This search runs through 10 crystals that contain carbon, one PBEsol calculation in VASP 6.6.1 at a time, until a density of 3.904 g/cm³, within 0.400 g/cm³, turns up.

The search can draw on the mean atomic mass, known for all candidates and listed below.

```
candidate  structure  mean atomic mass (u)
HfC               Pm                 95.25
Zr2C            R-3m                 64.82
Re2C        P6_3/mmc                128.14
YNi2B2C       I4/mmm                 39.99
CS2             Cmce                 25.38
H7C2SN            Cc                  7.01
CCl2F2        I4/mmm                 24.18
Ti2C           Fd-3m                 35.91
TiC2            Fddd                 23.96
BH12C3N          R3m                  4.29
```

Earlier data on crystals that contain carbon suggest that the mean atomic mass and the density rise together: a higher mean atomic mass mostly comes with a higher density. The choice of candidates follows this.

1. The search starts with CS2. Its density is 1.586 g/cm³.
2. Too low. We turn to YNi2B2C, whose mean atomic mass is higher at 39.99 u, and obtain 6.288 g/cm³.
3. On a straight line, the target sits at a mean atomic mass around 32.58 u. We pick Ti2C, whose mean atomic mass of 35.91 u comes closest, and obtain 4.584 g/cm³.

After three runs, the search ends without a match. The results so far and the rule that guides the search put the mean atomic mass of the wanted crystal between 25.38 u and 35.91 u, yet none of the untried candidates falls in that range. The closest result belongs to Ti2C, at 4.584 g/cm³.